# Search over strain along [001] under uniaxial stress for a target band gap of BaTiO3 (cubic perovskite)

Which strain along [001] under uniaxial stress gives BaTiO3 (cubic perovskite) a band gap of 1.71 eV within 0.01 eV? Calculations with PBEsol in GPAW 26.7.0 answer this. The accessible settings are limited to 0, +1.5, +3 and +4.5 %.

Starting from 0 % gives 1.77 eV. Too high a value from the first run, made at the outermost setting, leaves one side to search. Running +1.5 % next yields 1.71 eV. With the result this close to 1.71 eV, within the tolerance, no further runs are needed. The search took two runs.